Setting the density of Zn3CdSe4 (P-43m): a search over biaxial strain in the (001) plane

At which biaxial strain in the (001) plane does the density of Zn3CdSe4 (P-43m) reach 5.412 g/cm³, within 0.006 g/cm³? This is answered with PBEsol calculations in VASP. Runs are available only at -0.8, 0, +0.8 and +1.6 %.

At 0 % the result is 5.454 g/cm³.

Current result: too high. Because stretching a crystal usually lowers its density, the search moves to +1.6 %. Result: 5.394 g/cm³.

A straight line through the last two runs reaches the target at about +1.12 %. The nearest available setting, +0.8 %, gives 5.423 g/cm³.

The search ends without a match. Settings +0.8 % and +1.6 % are adjacent and bracket the target of 5.412 g/cm³. Neither result is within tolerance. Closest: +0.8 %, with 5.423 g/cm³. A straight line between them gives about +1.10 %.

The table gives every run in chronological order.

```
strain (%)  density (g/cm³)
0                     5.454
1.6                   5.394
0.8                   5.423
```